Among 15 crystals that contain nitrogen, we want the one that reaches an effective electron mass of 0.45 mₑ, within 0.04 mₑ. We compute the effective electron mass with PBE in the unnamed code, one crystal after another. We know the minimum direct gap of every candidate from earlier calculations. The table shows them.

| candidate | structure | minimum direct gap (eV) |
|---|---|---|
| Sc4Al3InN8 | C2/m | 1.49 |
| GaAl3N4 | P-43m | 3.30 |
| ScAlB2N4 | P-42m | 2.74 |
| Y2ScInN4 | I-4m2 | 0.84 |
| ScInN2 | P3m1 | 1.39 |
| GaInB2N4 | P3m1 | 0.93 |
| Ge3Sn3N8 | R3 | 0.49 |
| AlGa4InN6 | Cm | 1.53 |
| Zr3N4 | Fd-3m | 0.79 |
| La2Si3N4O3 | P-42_1m | 3.13 |
| Zr3Sn3N8 | Imm2 | 0.90 |
| Al2B3P2N3 | Cm | 1.57 |
| Hf3Sn3N8 | P-6 | 1.06 |
| ScInN2 | P4/mmm | 0.69 |
| Ti3Si3N8 | P-6 | 2.12 |

Here the minimum direct gap helps us. For crystals that contain nitrogen, earlier results show that a larger minimum direct gap mostly means a larger effective electron mass, so we pick candidates accordingly.

We begin with Ge3Sn3N8 and get 0.12 mₑ.

Since we're below the target, we try Sc4Al3InN8, with its larger minimum direct gap of 1.49 eV. It gives 0.48 mₑ.

This crystal meets 0.45 mₑ, and we need to look no further.